Target: a mean nearest-neighbour distance of 3.2119 Å, within 0.0400 Å, among 10 crystals that contain bismuth. Candidates are calculated one at a time with PBE in GPAW 26.7.0.

Candidates, with mean atomic mass as already known:

<table>
<tr><th>candidate</th><th>mean atomic mass (u)</th></tr>
<tr><td>LaYAu2Bi4 (P4mm)</td><td>182</td></tr>
<tr><td>Ba3SrBiSb (Pmmm)</td><td>138</td></tr>
<tr><td>CuBiSeO (P4/nmm)</td><td>92</td></tr>
<tr><td>SrInBi (P6_3/mmc)</td><td>137</td></tr>
<tr><td>InNi3Bi (P-6m2)</td><td>100</td></tr>
<tr><td>Fe4BiP (P4mm)</td><td>77</td></tr>
<tr><td>Li2AuBi (F-43m)</td><td>105</td></tr>
<tr><td>ScAlBi2O6 (R3)</td><td>59</td></tr>
<tr><td>CdSnBiP (R3m)</td><td>118</td></tr>
<tr><td>Ge2Bi2Te5 (Cm)</td><td>133</td></tr>
</table>

Guide for the choice: in earlier results on crystals that contain bismuth, those with a higher mean atomic mass mostly had a larger mean nearest-neighbour distance.

1. The search begins with ScAlBi2O6, which gives 2.0344 Å.
2. That is too low. Next comes a crystal with a higher mean atomic mass: Ba3SrBiSb, at 138 u. It gives 3.5865 Å.
3. From a straight line through the last two points, the target corresponds to a mean atomic mass of about 119 u. CdSnBiP, at 118 u, comes nearest among those left and yields 2.6464 Å.
4. A straight line through the last two results puts the target at a mean atomic mass of about 130 u. Nearest among those left: Ge2Bi2Te5 (133 u), giving 2.8769 Å.
5. Below target. SrInBi, whose mean atomic mass is higher at 137 u, gives 3.3782 Å.

No remaining candidate has a mean atomic mass between 133 u and 137 u, the range implied by the results so far and by the search rule. The search therefore ends without a match. Closest value: 3.3782 Å, for SrInBi.